## Picking a crystal with a set lattice parameter a from crystals with the rock-salt structure that contain oxygen

The question is which of 11 crystals with the rock-salt structure that contain oxygen has a lattice parameter a of 5.276 Å, within 0.040 Å. The lattice parameter a is calculated with PET-OMat-S in UPET 0.3.1, one candidate at a time. The table lists the known mean atomic mass for each candidate.

```
candidate  mean atomic mass (u)
CeO                          78
SrO                          52
YO                           52
HgO                         108
ZnO                          41
BaO                          77
TiO                          32
PbO                         112
NdO                          80
CaO                          28
NiO                          37
```

Going by earlier results for crystals with the rock-salt structure that contain oxygen, those with a higher mean atomic mass mostly have a larger lattice parameter a. This guides which one to try.

A first run on YO yields 4.812 Å. That is too low, so a crystal with a higher mean atomic mass comes next: NdO, whose mean atomic mass is 80 u. It gives 5.046 Å. Drawing a straight line through the last two points, the target sits near a mean atomic mass of 108 u. The closest remaining candidate is HgO at 108 u, which gives 4.932 Å. Against expectation, HgO lands further from the target, which shows that mean atomic mass isn't the only factor. With the last result too low, PbO follows (mean atomic mass 112 u, which is higher), and it gives 5.261 Å. It falls within the tolerance, so the crystal has been found.